**Search for the biaxial strain in the (0001) plane that gives Si2Ge9Sn (P3m1) a target volume per atom**

For Si2Ge9Sn (P3m1), the biaxial strain in the (0001) plane is varied until the volume per atom equals 24.209 Å³ within 0.080 Å³. All runs use GFN1-xTB in tblite 0.8.0. Only the settings -2.4, -1.2, 0, +1.2 and +2.4 % can be used for runs.

The first run is made at +1.2 %. Result: 24.895 Å³. The value so far is too high. Since stretching a crystal usually gives it more volume, 0 % was run next. It gave 24.494 Å³. A straight line through the last two runs reaches the target at about -0.9 %. The nearest available setting, -1.2 %, gives 24.178 Å³. With this, the target of 24.209 Å³ is matched within the tolerance. The search ends here.